**Searching crystals that contain zinc for a target formation energy**

Looking among 10 crystals that contain zinc for a formation energy of −1.747 eV/atom within 0.070 eV/atom. Formation energy is calculated for one candidate at a time, with MACE-MPA-0 in MACE.

From earlier calculations, the candidates have the following volumes per atom.

| candidate | structure | volume per atom (Å³) |
|---|---|---|
| MgZn8CdO10 | P3m1 | 12.79 |
| Ba4Zn3CdSe4O4 | Pm | 23.75 |
| Zn3SiSe | P3m1 | 21.45 |
| Zn2SiO4 | I4/mmm | 9.50 |
| ZnSnAsP | R3m | 24.91 |
| ZnHg2S3 | P3m1 | 24.72 |
| ZnBi2O6 | P4_2/mnm | 13.50 |
| Mg9ZnCd2O12 | C2/m | 10.35 |
| Mn2ZnSe4 | spinel | 21.78 |
| HfZn4SnO8 | F-43m | 12.04 |

Earlier results for crystals that contain zinc show that those with a larger volume per atom mostly have a higher formation energy. This guides the choice.

Start with ZnBi2O6. Its formation energy is −1.097 eV/atom. To bring the result down, Zn2SiO4 was tried, having a smaller volume per atom of 9.50 Å³. It gives −1.727 eV/atom. This crystal meets the target of −1.747 eV/atom within tolerance. Search ends.